Volume per atom among crystals that contain bismuth

Which of these 9 crystals that contain bismuth reaches a volume per atom of 12.2 Å³? A miss of up to 0.1 Å³ is allowed. We compute the volume per atom of one candidate after another, using PBE+U in VASP. The mean atomic mass of each candidate is known in advance. Here it is.

```
candidate    structure  mean atomic mass (u)
Cr2Bi2O7         Fd-3m                 57.63
Al2Ni2Bi2O9       Pbam                 48.89
EuCoNiBi2       P4/nmm                137.51
Na4Fe3BiO8        R-3m                 37.28
Fe2BiAsO6       Cmc2_1                 49.16
CaV2Bi2O9         Aea2                 50.28
CrNi2BiO6         Ama2                 47.44
Ga2Ni2Bi2O9       Pbam                 54.59
TiNiBiO5           P-1                 49.44
```

In crystals that contain bismuth, mean atomic mass and volume per atom mostly move together. Those with a higher mean atomic mass tend to have a larger volume per atom. We choose with this in mind.

We begin with TiNiBiO5. It gives 14.0 Å³. This is above the target. Next comes Na4Fe3BiO8, whose mean atomic mass is lower: 37.28 u. It gives 12.2 Å³. That is the crystal we wanted. It took two runs.